Which of 12 crystals that contain cadmium has a minimum direct gap of 0.89 eV, within 0.08 eV? We calculate the minimum direct gap for one candidate at a time. Each run uses LDA (VWN) in FLEUR MaX-R8.1. The structures used here come from an earlier relaxation with r2SCAN.

The mean atomic mass is already known for each candidate. The table lists it.

```json
[
  {"candidate": "Ga2CdSe4", "structure": "I-4", "mean atomic mass (u)": 81.11},
  {"candidate": "CdCl2", "structure": "Pnnm", "mean atomic mass (u)": 61.10},
  {"candidate": "RbCdP", "structure": "P4/nmm", "mean atomic mass (u)": 76.28},
  {"candidate": "CdS", "structure": "wurtzite", "mean atomic mass (u)": 72.23},
  {"candidate": "CdTe", "structure": "wurtzite", "mean atomic mass (u)": 120.00},
  {"candidate": "CdTiO3", "structure": "R-3", "mean atomic mass (u)": 41.65},
  {"candidate": "Cd4Se3S", "structure": "P-43m", "mean atomic mass (u)": 89.83},
  {"candidate": "KCdP", "structure": "P4/nmm", "mean atomic mass (u)": 60.83},
  {"candidate": "CdSe", "structure": "wurtzite", "mean atomic mass (u)": 95.69},
  {"candidate": "CdSiP2", "structure": "I-42d", "mean atomic mass (u)": 50.61},
  {"candidate": "AlInCdTe4", "structure": "I-4", "mean atomic mass (u)": 109.23},
  {"candidate": "Zn2Cd2SeS3", "structure": "P3m1", "mean atomic mass (u)": 66.34}
]
```

Among crystals that contain cadmium, a higher mean atomic mass mostly goes with a smaller minimum direct gap. This is known from earlier results. It guides the choice of candidates. The first calculation is for RbCdP. It gives 0.34 eV. This is too low. So we pick a crystal with a lower mean atomic mass: CdCl2, with 61.10 u. It gives 2.40 eV. The last two results give a linear estimate. The target should lie at a mean atomic mass of about 72.23 u. Among those left, CdS is closest at 72.23 u. It yields 0.88 eV. This crystal meets the tolerance. The search ends after three runs.